Picking a crystal by its volume per atom: a look at crystals that contain caesium

We are looking for a crystal with a volume per atom of 40.6 Å³, within 1.0 Å³, among 10 crystals that contain caesium. The volume per atom of each candidate is calculated with SevenNet-0 in SevenNet, one by one.

What we already know is the mean atomic mass of each crystal:

```
candidate            mean atomic mass (u)
CsRbSb2O6 (Fm-3m)                   55.79
CsLiNb2O6 (R32)                     42.17
Cs4SnPb3F12 (Im-3m)                 75.00
CsBSe3 (P2_1/c)                     76.13
Cs5RbCl6 (P-3m1)                    80.23
CsKPbH6O6 (R3)                      32.08
CsRbSn2Br6 (P4/mmm)                 93.52
CsNdTi2O6 (P4/mmm)                  46.89
Cs2AgSbCl6 (Fm-3m)                  70.81
CsO2 (I4/mmm)                       54.97
```

Among crystals that contain caesium, a higher mean atomic mass has mostly gone together with a larger volume per atom in earlier results. That helps decide which candidate to try.

The first candidate is CsLiNb2O6, with a volume per atom of 13.6 Å³. That falls short of the target, which points to a higher mean atomic mass. The choice is CsRbSn2Br6, with a mean atomic mass of 93.52 u, and it comes out at 40.6 Å³. So this is the crystal we set out to find, and it took two runs to get there.